Using the unnamed code at the rVV10 level, I search for the pressure that brings the lattice parameter a of H4C8N (P-1) to 3.57 Å, with a tolerance of 0.01 Å. Only the settings 0, 1, 2, 3 and 4 GPa could be computed, so the answer has to be chosen from among them.

I start at 0 GPa and obtain 3.76 Å.

At this point my result was too high. It is known that pressure usually shortens the lattice parameters, so the next setting I chose was 1 GPa, and it yielded 3.65 Å.

Following a straight line through the last two runs, the target should lie near 1.7 GPa. The nearest available setting, 2 GPa, gives 3.57 Å.

The result agrees with 3.57 Å within the tolerance, which concluded the search. In total I made three runs.